For NaBF4 (Cmcm), the thickness of a film with (001) faces is sought at which the band gap comes to 9.635 eV (within 0.020 eV). Calculations with HSE06@PBE in GPAW 26.7.0 were used for this. All structures were relaxed with r2SCAN before these calculations were carried out. Calculations can be carried out at 3.5, 6.9, 10.4 and 13.8 Å only.

At 6.9 Å, a value of 9.974 eV is obtained. The value is above the target. Since a single run does not show which way to go, a second one was made at 3.5 Å, giving 9.636 eV. The target of 9.635 eV is thus met within tolerance, and the search stops here.